Question: at which biaxial strain in the (0001) plane does the mean nearest-neighbour distance of CdPbTeSe (R3m) reach 2.984 Å, within 0.002 Å? Answered with PBEsol calculations in CP2K 2026.2. Runs are limited to 0, +1, +2 and +3 %.

First run at +2 %: 2.994 Å.

Current value: too high. It is known that stretching a crystal usually moves its atoms apart. This points to +1 % as the next setting, and it gives 2.983 Å.

That is near enough to 2.984 Å, so the search ends after two runs.